**Finding the biaxial strain in the (001) plane that gives Li2PbAsN (P4/mmm) a target density**

Problem: find the biaxial strain in the (001) plane for which the density of Li2PbAsN (P4/mmm) is 6.359 g/cm³, within 0.010 g/cm³. Method: calculations with PBE, carried out in VASP 6.6.1. We are restricted to runs at -1, -0.5, 0, +0.5 and +1 %.

We start at 0 %. The result is 6.267 g/cm³. It is known that stretching a crystal usually lowers its density. Since the value so far is too low, this points the search toward -1 %, and that setting gives 6.363 g/cm³. The search is therefore complete after two runs, with the result within the tolerance. Interpolated between the runs, the value would equal 6.359 g/cm³ at about -0.958 %.